### Tuning the volume per atom of NbRuO4 (Cmmm) by biaxial strain in the (001) plane

Question: at which biaxial strain in the (001) plane does the volume per atom of NbRuO4 (Cmmm) reach 11.087 Å³, within 0.010 Å³? Calculations with PBEsol in VASP 6.6.1 are used to answer it. Only the following settings can be checked: -1, 0, +1 and +2 %.

The first run, at 0 %, gives 11.031 Å³.
At this stage the value is too low. Given that stretching a crystal usually gives it more volume, +2 % is the setting to try. It returns 11.140 Å³.
From the last two points, a linear estimate places the target at about +1.0 %. The run at +1 %, the closest setting, returns 11.089 Å³.
That is within tolerance of the target, so the search stops here.